## Choosing among crystals of space group P3m1 by their densities

Which of 15 crystals of space group P3m1 has a density of 10.54 g/cm³, within 0.30 g/cm³? The density is calculated with r2SCAN in the unnamed plane-wave code, one candidate at a time.

For all candidates, the mean atomic mass is known in advance:

```
candidate	mean atomic mass (u)
Si5Sn	43.2
Zn3Te2S	80.6
MgCd2Se3	81.0
Zn8Se3S5	57.5
ZnS	48.7
ScGa2BN4	31.4
MgZn2S3	41.9
Ta2Nb2CN3	75.2
HfCrCN	64.1
Zn3HgTe2Se2	101.2
CoNiRuGe6	72.7
GaAuPd2Sn	119.6
Ga6As5P	68.7
Al6SbP5	36.5
AlIn5As2P4	72.9
```

For crystals of space group P3m1, earlier results show that mean atomic mass and density mostly rise together: a higher mean atomic mass usually means a higher density. The choice follows from this.

1. The search starts with AlIn5As2P4, which gives 4.65 g/cm³.
2. The value falls short of the target, which points to a crystal with a higher mean atomic mass. GaAuPd2Sn has 119.6 u, and its calculation gives 10.80 g/cm³.

GaAuPd2Sn meets the target with 10.80 g/cm³, after two runs.